The question here is at which strain along [001] under uniaxial stress the density of In8Te6SeS (Cmm2) reaches 5.82 g/cm³, within 0.01 g/cm³. We answer it with PET-MAD-S 1.6 calculations in UPET. The available settings are limited to 0, +1, +2 and +3 %.

The first run, at 0 %, gives 5.86 g/cm³. Our current value is too high, and stretching a crystal usually lowers its density. The search therefore moves to +2 %, which gives 5.79 g/cm³. A straight line through the last two runs reaches the target at about +1.1 %. The nearest setting available is +1 %, which gives 5.82 g/cm³. The result is close enough to the target, so we are done after three runs.

Here is a summary of all the runs above, kept in the order in which they were carried out.

| strain (%) | density (g/cm³) |
|---|---|
| 0 | 5.86 |
| 2 | 5.79 |
| 1 | 5.82 |